## A screen of crystals of three elements by shear modulus

In this part we want to find which of 12 crystals of three elements has a shear modulus of 90 GPa, within 6 GPa. The shear modulus is calculated for one candidate at a time with PET-OMat-S in UPET. From earlier calculations we already know the volume per atom for every candidate. These values are shown here:

| candidate | structure | volume per atom (Å³) |
|---|---|---|
| TaNb2W5 | I4/mmm | 16.851 |
| V2FeAu | P4/mmm | 14.011 |
| MnCdTe2 | Pmn2_1 | 34.110 |
| Ti4CN3 | C2/m | 9.762 |
| Hg3TeSe2 | P3m1 | 32.850 |
| MnPtS2 | C2/m | 18.101 |
| TiNb2N3 | C2/m | 10.570 |
| NbVN2 | P3m1 | 12.183 |
| VCo4Si | Pmc2_1 | 10.903 |
| W2PN3 | Cm | 11.211 |
| VWGe4 | Pmc2_1 | 15.828 |
| Cr2TeSe | P-3m1 | 21.383 |

To pick candidates, we used a trend from earlier results for crystals of three elements. There, a larger volume per atom mostly comes with a lower shear modulus. The first candidate is Hg3TeSe2, and its shear modulus comes out as 14 GPa. This is too low, so next we tried a crystal with a smaller volume per atom: Cr2TeSe, whose volume per atom is 21.383 Å³. It gives 20 GPa. The result is too low. W2PN3, with a volume per atom of 11.211 Å³, is a candidate with a smaller volume per atom, and it gives 152 GPa. A linear estimate based on the last two results gives a volume per atom of about 15.989 Å³. Of the remaining crystals, VWGe4 is closest at 15.828 Å³, and its result is 95 GPa. So this is the crystal we were looking for.